The goal is the pressure at which GeSb2Te4 (I-4m2) has a volume per atom of 29.54 Å³, to within 0.06 Å³. Each run uses PBEsol in VASP 6.6.1. Calculations can be done for 0, 0.5, 1, 1.5 and 2 GPa and for no other setting.

The first run, at 0 GPa, gives 30.71 Å³. The result is too high, and pressure lowers the volume per atom. So 1 GPa is the next setting. It yields 30.09 Å³.

A straight line through the last two runs reaches the target near 1.89 GPa. The nearest available setting is 2 GPa, which gives 29.53 Å³. The target is 29.54 Å³, and this result lies within the tolerance. We stop here.